Among 11 crystals that contain bromine, a crystal with an effective hole mass of 0.547 mₑ, within 0.030 mₑ, is sought. Candidates are calculated one after the other with LDA in GPAW 26.7.0.

Below, the candidates are listed together with their band gap, known from earlier calculations.

| candidate | band gap (eV) |
|---|---|
| LiScBr4 (Cmmm) | 1.923 |
| RbPbI2Br (Pmmm) | 1.752 |
| CsPbBr2Cl (P4/mmm) | 1.141 |
| LiAlBr4 (Cmmm) | 2.282 |
| Ca2AsBr (R-3m) | 1.121 |
| MgSn2I3Br3 (P-31m) | 1.353 |
| Ca4SiIBr3 (P-43m) | 0.376 |
| BiBrO (P4/nmm) | 1.997 |
| Au4BrN (P-43m) | 1.022 |
| K4I2BrCl (Cm) | 3.795 |
| K4I2BrCl (P2_1/m) | 3.796 |

The selection is guided by a trend seen in earlier results for crystals that contain bromine: where the band gap is larger, the effective hole mass is mostly larger as well.

A first calculation was made for LiAlBr4, giving 0.970 mₑ. That is too high, so the next candidate should have a smaller band gap: Ca2AsBr, with a band gap of 1.121 eV. It gives 0.518 mₑ. This crystal is therefore taken to be the one sought, and the search is concluded after two runs.